# A target net spin moment per atom among crystals that contain samarium

One candidate at a time, the net spin moment per atom of 8 crystals that contain samarium is calculated with LDA in FLEUR until one comes to 2.922 μB within 0.070 μB. Before the calculations, the structures were relaxed using PBEsol.

The density of states near the Fermi level of each candidate, from earlier calculations, is listed below.

| candidate | structure | DOS within 0.2 eV of the Fermi level (states/eV per atom) |
|---|---|---|
| SmRuSi | P4/nmm | 4.5 |
| SmInRh2Bi | I4mm | 2.6 |
| SmS | rock salt | 4.6 |
| Sm2O3 | P-3m1 | 3.1 |
| SmO | rock salt | 4.0 |
| SmMn2Si2 | I4/mmm | 2.5 |
| SmNiO3 | cubic perovskite | 1.8 |
| SmCuSn | P6_3mc | 3.9 |

Among crystals that contain samarium, a higher density of states near the Fermi level has mostly gone with a larger net spin moment per atom in earlier results. The choice follows this.

Candidate one is SmMn2Si2: 1.707 μB. The last result is too low, so a crystal with a higher density of states near the Fermi level comes next: SmRuSi, at 4.5 states/eV per atom. It gives 1.990 μB. As the value is below the target, SmS is chosen next for its higher density of states near the Fermi level of 4.6 states/eV per atom. It yields 2.915 μB. This crystal is the one sought, and the search ends.